## Solution: choosing one of the point defects in crystals that contain magnesium by its defect formation energy

Here I look among 15 point defects in crystals that contain magnesium for one with a defect formation energy of 3.469 eV within 0.300 eV, calculating each candidate in turn with PBE in VASP 6.6.1.

I start from the outward shifts of the neighbours found in earlier calculations, listed here for each candidate.

\begin{tabular}{lrrr}
\hline
candidate & crystal structure & defect & mean outward shift of neighbours (Å) \\
\hline
MgZn5O6 & R3 & Zn vacancy (site 2 of 3), cell of 23 atoms & 0.273 \\
Mg3Zn2CdO6 & P3m1 & Zn-on-Mg antisite (site 2 of 3), cell of 36 atoms & 0.016 \\
LiMg & Amm2 & Li vacancy, −1.5\% biaxial strain in the (10-10) plane, cell of 31 atoms & -0.009 \\
MgBeO2 & P3m1 & O vacancy (next to 3 Be and 1 Mg), cell of 35 atoms & 0.133 \\
Mg2ZnCdO4 & Pm & Mg-on-Zn antisite, cell of 32 atoms & -0.020 \\
MgZn4Cd3O8 & P3m1 & O vacancy (site 7 of 8), cell of 47 atoms & -0.022 \\
Mg4SiGeO8 & P3m1 & Ge-on-Mg antisite (site 1 of 2), cell of 28 atoms & 0.150 \\
Mg2SeS & R-3m & Mg vacancy, cell of 27 atoms & 0.076 \\
Mg & R-3m & Mg vacancy (site 1 of 2), cell of 26 atoms & -0.025 \\
Mg2Zn3S5 & R3m & Zn-on-Mg antisite (site 1 of 2), cell of 30 atoms & -0.070 \\
MgCd5Te3S3 & Pm & S vacancy (next to 2 Cd and 2 Mg), cell of 23 atoms & -0.070 \\
Mg2Zn3CdO6 & Cm & Cd-on-Mg antisite (site 1 of 2), cell of 24 atoms & 0.177 \\
MgZn2 & cubic Laves & Mg vacancy, cell of 23 atoms & -0.027 \\
MgCdS2 & R-3m & Mg-on-Cd antisite, cell of 28 atoms & -0.065 \\
MgZn2O3 & Cmc2\_1 & Zn vacancy (site 1 of 2), cell of 23 atoms & 0.192 \\
\hline
\end{tabular}

In earlier results for point defects in crystals that contain magnesium, the defect formation energy is mostly higher when the outward shift of the neighbours is larger. This tells me which candidate to try.

For the Mg-on-Cd antisite in MgCdS2, my first candidate, I obtain −1.853 eV.

Since that falls short, I pick the Cd-on-Mg antisite in Mg2Zn3CdO6, with the larger outward shift of the neighbours of 0.177 Å. Its result is 3.549 eV.

This crystal is the answer, and I need no further candidates.